# A prescribed volume per atom for YHSe (P-6m2) and the strain along [11-20] under uniaxial stress required to reach it

The aim is to find the strain along [11-20] under uniaxial stress that brings the volume per atom of YHSe (P-6m2) to 16.906 Å³, within 0.010 Å³. This is done by a sequence of calculations with r2SCAN in VASP. The settings open to calculation are restricted to 0, +0.8, +1.6 and +2.4 %.

A value of 16.665 Å³ results from the first run, at 0 %. The value obtained so far is too low. Since stretching a crystal usually gives it more volume, the next run is made at +1.6 %, which gives 16.828 Å³.

A straight line drawn through the last two points meets the target at about +2.37 %. The next run is carried out at the nearest available setting, +2.4 %, with the result 16.911 Å³. This value lies within the tolerance of the target, so the search is concluded after three runs.